Which of 13 films that contain nitrogen has a work function of 2.26 eV, to within 0.09 eV? To find out, the work function is calculated for one candidate at a time with PBE in GPAW 26.7.0.

For each candidate, the mean nearest-neighbour distance has already been calculated. Those values are as follows.

| candidate | crystal structure | film | mean nearest-neighbour distance (Å) |
|---|---|---|---|
| ZrRuN2(11-20) | R-3m | 5.0 Å | 2.134 |
| TaNbCN(010) | Cm | 4.5 Å | 2.098 |
| HfNbCN(11-20) | R3m | 8.0 Å | 2.125 |
| Cs4NF(010) | C2/m | 6.8 Å | 2.696 |
| NbN(10-10) | – | 8 Å, Nb at the surface | 2.155 |
| AlWN2(11-20) | P3m1 | 7.5 Å | 1.893 |
| WN(11-20) | WC type | 8.6 Å | 2.138 |
| TiN(001) | rock salt | 8.5 Å | 2.051 |
| Hf2TiN3(001) | I4/mmm | 13.5 Å | 2.173 |
| Ti2NCl(11-20) | P-6m2 | 7.5 Å | 2.165 |
| InAlN2(10-10) | R-3m | 4.5 Å | 1.971 |
| WMoN2(110) | I4mm | 8.0 Å | 2.018 |
| HfN(001) | rock salt | 11.4 Å | 2.231 |

Among films that contain nitrogen, a larger mean nearest-neighbour distance has usually gone together with a smaller work function. That pattern steers the search.

For HfNbCN(11-20), the first crystal calculated, the work function is 3.43 eV.

Since the value is above the target, a crystal with a larger mean nearest-neighbour distance comes next. HfN(001), whose mean nearest-neighbour distance is 2.231 Å, yields 2.29 eV.

That settles it: this is the crystal that meets the target of 2.26 eV.